The task: among 13 crystals that contain magnesium, find one with a minimum optical phonon frequency of 120.30 cm⁻¹, within 6.00 cm⁻¹. Each candidate is calculated in turn with PBE+D3(BJ) in SIESTA 5.4.2.

The mean atomic mass of each candidate is already known:

| candidate | mean atomic mass (u) |
|---|---|
| Mg3Ag2Se4 (P-43m) | 67.17 |
| MgGeN2 (R-3m) | 31.24 |
| MgZn3Te2S2 (P3m1) | 67.47 |
| K2MgH2F2 (I4/mmm) | 20.36 |
| Mg3ZnO4 (Pm-3m) | 25.29 |
| MgZnSeS (P3m1) | 50.18 |
| Mg2SbCl (R3m) | 51.45 |
| MgHgTeSe (R3m) | 107.87 |
| NaMgAs (P4/nmm) | 40.74 |
| CaMg2Bi2 (P-3m1) | 101.33 |
| MgCl2 (R-3m) | 31.74 |
| Mg3GeO4 (Cmmm) | 26.19 |
| MgCdTeS (P3m1) | 74.09 |

Earlier results for crystals that contain magnesium show a trend. Those with a higher mean atomic mass mostly have a lower minimum optical phonon frequency. This guides the choice.

For MgZnSeS, the first candidate, the calculation gives 64.56 cm⁻¹. That is too low. So a crystal with a lower mean atomic mass comes next: Mg3ZnO4, whose mean atomic mass is 25.29 u. It gives 169.27 cm⁻¹. By a straight line through the last two points, the target needs a mean atomic mass near 36.93 u. NaMgAs is closest, at 40.74 u, and gives 119.45 cm⁻¹. The result matches 120.30 cm⁻¹ within the tolerance. The search among the crystals stops here.